The task is to find which of 9 crystals that contain zinc has a longitudinal speed of sound of 4.0 km/s, within 0.1 km/s. Single-candidate runs with r2SCAN in the unnamed plane-wave code are used.

For each candidate, the mean nearest-neighbour distance from earlier calculations is as follows.

| candidate | structure | mean nearest-neighbour distance (Å) |
|---|---|---|
| Zn3TeS2 | P3m1 | 2.3777 |
| ZnTe2O5 | Pbcn | 1.9135 |
| ZnSnO3 | C2/m | 1.9587 |
| Mg7ZnSe8 | Cmmm | 2.7083 |
| ZnCr2O4 | I4_1/amd | 1.9698 |
| ZnCdTe2 | Cm | 2.6961 |
| ZnGa2O4 | spinel | 1.9760 |
| MgHf2ZnO6 | R3 | 2.0326 |
| Mg2ZnCd2HgTe6 | C2 | 2.7504 |

Trend for crystals that contain zinc from earlier results: larger mean nearest-neighbour distance, mostly lower longitudinal speed of sound. The search follows this trend. Run 1: Mg2ZnCd2HgTe6, longitudinal speed of sound 3.4 km/s. This is too low, so a crystal with a smaller mean nearest-neighbour distance is next: ZnCdTe2, with a mean nearest-neighbour distance of 2.6961 Å. It gives 3.5 km/s. From the last two results, a linear estimate places the target at a mean nearest-neighbour distance of about 2.4246 Å. The candidate nearest to this is Zn3TeS2, with a mean nearest-neighbour distance of 2.3777 Å. It gives 4.7 km/s. Search ended without a match. From the results obtained and the search rule, the wanted crystal should have a mean nearest-neighbour distance between 2.3777 Å and 2.6961 Å. No untried candidate falls in this interval. Closest result: ZnCdTe2, with 3.5 km/s.